Search for a target maximum zone-centre phonon frequency without LO shift among crystals with the rock-salt structure

The aim is to identify, among 15 crystals with the rock-salt structure, a crystal whose maximum zone-centre phonon frequency without LO shift is 180.96 cm⁻¹ to within 10.00 cm⁻¹. Candidates are calculated one after another with r2SCAN using the unnamed code. The table below lists, for each candidate, the bulk modulus obtained in earlier calculations.

| candidate | bulk modulus (GPa) |
|---|---|
| ScSe | 88 |
| TaB | 264 |
| VSi | 145 |
| SnAs | 73 |
| ZrS | 141 |
| MgSe | 66 |
| ThN | 186 |
| MgO | 167 |
| RbF | 30 |
| YAs | 82 |
| InSe | 58 |
| ScAs | 92 |
| SnSb | 58 |
| MgTe | 50 |
| CsF | 26 |

For crystals with the rock-salt structure, earlier results indicate that bulk modulus and maximum zone-centre phonon frequency without LO shift mostly rise together. Candidates with a higher bulk modulus are therefore expected to have a higher maximum zone-centre phonon frequency without LO shift.

Calculated first, SnAs has a maximum zone-centre phonon frequency without LO shift of 80.55 cm⁻¹. This result is too low. A crystal with a higher bulk modulus is therefore next. This is ZrS, with a bulk modulus of 141 GPa. It gives 242.15 cm⁻¹. The straight line through the two most recent results reaches the target at a bulk modulus of about 115 GPa. ScAs, whose bulk modulus of 92 GPa is nearest, yields 234.39 cm⁻¹. As the result exceeds the target, the next candidate should have a lower bulk modulus. YAs, with 82 GPa, yields 176.39 cm⁻¹. With this result the target of 180.96 cm⁻¹ is met within the tolerance, and this crystal is therefore the answer.